Using r2SCAN in the unnamed plane-wave code, we go through 10 crystals of four elements one at a time, looking for a band gap of 2.77 eV within 0.10 eV. We start from known values. Earlier calculations give the following formation energies:

| candidate | structure | formation energy (eV/atom) |
|---|---|---|
| AlGa3PN3 | Cm | -0.588 |
| HfTi3CN3 | Pm-3m | -1.731 |
| ZrTi2NbN4 | P4/mmm | -1.695 |
| Si2GeSnO8 | C2 | -2.289 |
| ZrHf2SiO8 | R3m | -3.169 |
| NaScBi2Sb2 | Pm | -0.360 |
| Ti2NbMoSi4 | Pmm2 | -0.351 |
| Pt3RuSiGe3 | Pm | -0.519 |
| Mg2ZnCd3O6 | Cm | -1.760 |
| KYNiO3 | Imm2 | -2.181 |

Earlier results for crystals of four elements show that those with a higher formation energy mostly have a smaller band gap. We use this to guide the choice.

1. First up is Pt3RuSiGe3, with a band gap of 0.00 eV.
2. The value is too low. Going to a lower formation energy, the next candidate is Si2GeSnO8 at -2.289 eV/atom, giving 4.15 eV.
3. A straight line through the last two results puts the target at a formation energy of about -1.700 eV/atom. Of those left, ZrTi2NbN4 comes nearest (-1.695 eV/atom), and it gives 0.00 eV.
4. By a linear estimate, the target should sit at a formation energy near -2.091 eV/atom. So we try KYNiO3, whose formation energy of -2.181 eV/atom is closest, and obtain 0.73 eV.

Let's close this search. Our rule and the runs so far tell us the right crystal should sit between -2.289 eV/atom and -2.181 eV/atom in formation energy. There is no remaining candidate in that interval. Of everything we computed, Si2GeSnO8 came closest, with 4.15 eV.